# Setting the width of the top valence band of MgO (rock salt) through the isotropic strain

Target: a width of the top valence band of 1.82 eV for MgO (rock salt), within 0.01 eV. The setting varied is isotropic strain, and each run is carried out with PBE in the unnamed plane-wave code. Calculations can be carried out only at -3, -2, -1.5, -1, -0.5, 0, +1, +2, +2.5 and +3 %, so any answer is restricted to these settings.

A first calculation at 0 % returns 1.71 eV. This is too low, and one run does not show which way to go, so a second run is made at -2 %. It gives 1.82 eV. With this value inside the tolerance, the workflow finishes.